**The biaxial strain in the (0001) plane at which GaInN2 (P3m1) reaches a given mean nearest-neighbour distance**

Target: a mean nearest-neighbour distance of 1.9781 Å for GaInN2 (P3m1), within 0.0010 Å. Variable: biaxial strain in the (0001) plane. Method: PBEsol in VASP. The calculations can be done at -3, -2, -1 and 0 % and at no other setting.

A first calculation at 0 % yields 1.9929 Å. Because stretching a crystal usually moves its atoms apart and the current value is too high, the next setting to try is -2 %. This yields 1.9784 Å. This lies within the tolerance. The search ends.